Which of 11 crystals of space group I-4 that contain nitrogen has an elastic constant C11 of 234.62 GPa, within 7.00 GPa? The elastic constant C11 is calculated with PET-MAD-S 1.6 in UPET, one candidate at a time.

Before starting, look at the volume per atom of the candidates, which earlier calculations provide:

| candidate | volume per atom (Å³) |
|---|---|
| Al4GaN5 | 10.63 |
| Mg2SiSnN4 | 12.21 |
| YAl2InN4 | 13.26 |
| MgGeSn2N4 | 14.20 |
| Si5PbN8 | 10.67 |
| Si5CN8 | 8.87 |
| MgGePb2N4 | 15.27 |
| ZrSi5N8 | 10.50 |
| MgSi2GeN4 | 11.17 |
| HfSi5N8 | 10.45 |
| GeSn5N8 | 14.36 |

Among crystals of space group I-4 that contain nitrogen, earlier results show that a larger volume per atom mostly goes with a lower elastic constant C11. We use this to choose the next candidate. As a first candidate, HfSi5N8 gives 310.52 GPa. The result is too high, so the search moves to a larger volume per atom. For Mg2SiSnN4, with 12.21 Å³, the value is 226.57 GPa. That is too low, so the next candidate should have a smaller volume per atom: MgSi2GeN4, with 11.17 Å³. It gives 239.82 GPa. The search among the candidates therefore ends with this crystal, whose result lies within the tolerance.